## A target transverse speed of sound among crystals of space group R-3m

Among 12 crystals of space group R-3m, we search for one whose transverse speed of sound is 5.466 km/s within 0.100 km/s. The candidates are calculated one by one with PET-OMat-S+D3(BJ), using UPET 0.3.1.

The candidates and their mean nearest-neighbour distance, as known from earlier calculations, are these:

\begin{tabular}{lr}
\hline
candidate & mean nearest-neighbour distance (Å) \\
\hline
GaInCu2O4 & 1.910 \\
Ba2PI & 3.307 \\
Si3Ge3N8 & 1.886 \\
ZnSiN2 & 1.986 \\
MgGeN2 & 2.078 \\
YInN2 & 2.378 \\
MgPbN2 & 2.300 \\
MgSnN2 & 2.227 \\
Sc2Al2InN5 & 2.146 \\
CsPt2Te3 & 2.779 \\
Hf5GeN8 & 2.081 \\
SiGe5N8 & 1.909 \\
\hline
\end{tabular}

In crystals of space group R-3m, as earlier results show, the transverse speed of sound mostly decreases as the mean nearest-neighbour distance becomes larger. This served as our guide in the search.

The search begins with CsPt2Te3. Its transverse speed of sound is 1.296 km/s.

Too low, so we move to a smaller mean nearest-neighbour distance. The candidate Si3Ge3N8 has 1.886 Å and gives 6.197 km/s.

The next candidate is chosen with a straight line through the last two results, which meets the target at a mean nearest-neighbour distance of about 2.019 Å. This is closest to ZnSiN2 (1.986 Å), which gives 3.994 km/s.

A straight-line estimate through the latest two results gives a mean nearest-neighbour distance of about 1.919 Å. Of the candidates not yet calculated, GaInCu2O4 lies nearest, at 1.910 Å, and yields 2.438 km/s.

Here the result for GaInCu2O4 went against the trend in mean nearest-neighbour distance, moving away from the target. We take this into account and continue. Since the value is too low, the next choice is SiGe5N8, with a smaller mean nearest-neighbour distance of 1.909 Å. Its result is 5.489 km/s.

That matches the target of 5.466 km/s, and the search stops after five runs.